**Finding the biaxial strain in the (100) plane at which Ti2AlGa (Cmmm) reaches a set volume per atom**

For Ti2AlGa (Cmmm) I look for the biaxial strain in the (100) plane that brings the volume per atom to 15.402 Å³, give or take 0.030 Å³, using PBEsol in VASP. My calculations are restricted to -1.5, -0.75, 0, +0.75 and +1.5 %, so the answer has to come from those runs.

Run 1, at +1.5 %, gives 15.708 Å³. The last result is too high, and stretching a crystal usually gives it more volume. I therefore chose +0.75 % as the next setting. Result: 15.559 Å³. From a straight line through the last two runs the target should lie at about -0.04 %. At 0 %, the closest I can use, I get 15.410 Å³. Close enough to 15.402 Å³. I stop the search after three runs.

Below is each run from the steps above, kept in the order I carried them out.

```
strain (%)  volume per atom (Å³)
1.5                       15.708
0.75                      15.559
0                         15.410
```